The task is to find the biaxial strain in the (001) plane at which HfO2 (Pca2_1) has a minimum direct gap of 4.634 eV. A deviation of 0.008 eV is allowed. Each run uses PBE in GPAW. Only a fixed set of settings is available. These are -2, -1, 0, +1 and +2 %.

We begin with +1 %. This gives 4.597 eV. This value is too low. One run does not show which way to go. So we make a second run at -1 %. It gives 4.545 eV.

By a straight line through the last two points, the target lies at about +2.4 %. We run at +2 %, the nearest setting. This gives 4.630 eV. This value is close enough to the target. No further runs are needed.